## Finding a crystal with a target minimum direct gap among crystals of four elements

Among 13 crystals of four elements, we look for a minimum direct gap of 1.850 eV, within 0.050 eV, by computing one candidate at a time with r2SCAN+rVV10 in VASP 6.6.1. All calculations use structures that we first relax with rev-vdW-DF2.

The candidates and their known mean atomic mass are as follows.

| candidate | structure | mean atomic mass (u) |
|---|---|---|
| ZnGeSn2O4 | Cm | 55 |
| W2Mo2Te5Se3 | P3m1 | 120 |
| Al3B3AsN5 | Amm2 | 22 |
| GeBi2Te2S2 | R3m | 116 |
| MgGe2SnO4 | I4mm | 44 |
| PdPtSe2S2 | P-1 | 87 |
| NbPb2BiO6 | Pmm2 | 81 |
| SnPbSeS | P3m1 | 109 |
| NaBiHN | R3m | 62 |
| GeSnPCl | Pmn2_1 | 64 |
| PdPtSe3S | P2_1 | 95 |
| BaGeI2F2 | R-3m | 84 |
| AlGa2B3N6 | R3 | 24 |

The choice of candidates follows a trend seen in earlier results for crystals of four elements. In these, a higher mean atomic mass usually comes with a smaller minimum direct gap.

1. The search begins with NaBiHN, which yields 2.162 eV.
2. Since the result is too high, the next candidate has a higher mean atomic mass. NbPb2BiO6 (81 u) gives 1.882 eV.

This crystal is therefore the one we look for, and the search ends.